To find the biaxial strain in the (100) plane at which the volume per atom of Ti3Nb (Imm2) comes to 17.178 Å³ (within 0.050 Å³), I did a series of PBE calculations with VASP 6.6.1. Runs are possible at -3, -2, -1 and 0 % and at no setting in between.

I started at 0 %, which gave 17.536 Å³. With the current value too high, and given that stretching a crystal usually gives it more volume, the sensible next step was -1 %. It produced 17.308 Å³. The last two runs, joined by a straight line, point to roughly -1.6 %. I used -2 %, the closest available, and it gave 17.081 Å³. Neither of the adjacent settings -2 % and -1 % gets within the tolerance, although 17.178 Å³ lies between what they give. The best of them is -2 %, with 17.081 Å³. By linear interpolation the target would be reached at about -1.6 %, which is not one of the available settings.